# Searching crystals of three elements for a chosen effective hole mass

Which of 13 crystals of three elements has an effective hole mass of 1.32 mₑ, within 0.04 mₑ? We calculate the effective hole mass with PBE+D3(BJ) in SIESTA, one candidate at a time. We already know the band gap of each candidate from previous calculations. The values are as follows.

| candidate | structure | band gap (eV) |
|---|---|---|
| Ga4TeSe3 | Cm | 0.5 |
| Cd4S3O | P-43m | 0.5 |
| Sn3Se2S4 | Cm | 0.9 |
| Si2Se3S | Cm | 1.8 |
| In2BrN | R3m | 0.6 |
| SiSnC2 | P6_3mc | 1.1 |
| Sn4Se3S5 | P3m1 | 0.4 |
| ZnGeN2 | R-3m | 0.7 |
| ZnSn3O4 | Pmm2 | 0.7 |
| Si2SeS3 | Cm | 2.3 |
| SiSnC2 | P3m1 | 1.0 |
| Mg2ZnO3 | P-3m1 | 3.1 |
| Mg4H5F3 | Imm2 | 4.4 |

Earlier results for crystals of three elements show that those with a larger band gap mostly have a larger effective hole mass. We use this to guide the choice.

1. We start with Si2SeS3, whose effective hole mass comes out at 1.51 mₑ.
2. The value is too high. Next comes Si2Se3S, whose band gap of 1.8 eV is smaller, and it gives 1.34 mₑ.

With this crystal the search is complete after two runs, since it is the one we are looking for.